At which pressure does the lattice parameter a of Ba2ZrTiO6 (P4/mmm) reach 5.8402 Å, within 0.0080 Å? I ran PBE+U calculations in SIESTA 5.4.2 to find out. The settings we could run are 0, 4, 8 and 16 GPa. Nothing in between was computed.

At 16 GPa the result is 5.6748 Å. Pressure usually shortens the lattice parameters. Given that the value is too low, 4 GPa is the sensible next setting, and it gives 5.7914 Å. A straight line through the last two runs reaches the target at about -1.0 GPa. The nearest available setting is 0 GPa, which gives 5.8388 Å. This one is inside the tolerance, and the search ends with three runs.